Biaxial strain in the (0001) plane as a control on the mean nearest-neighbour distance of MnBi2Te2Se2 (R3m)

At which biaxial strain in the (0001) plane does the mean nearest-neighbour distance of MnBi2Te2Se2 (R3m) come to 2.8507 Å, within 0.0010 Å? Calculations with MACE-MPA-0+D3(BJ) in MACE are used to answer this. Runs are possible at -1, 0, +1 and +2 % only, so the answer has to be one of these settings.

At +2 %, the first run yields 2.8792 Å. The value so far is too high. Since stretching a crystal usually moves its atoms apart, the next setting is 0 %, which gives 2.8597 Å.

Drawing a straight line through the last two results puts the target at about -0.9 %. Of the available settings, -1 % is nearest, and it gives 2.8504 Å. Here the target of 2.8507 Å is met within the tolerance, after three runs in total.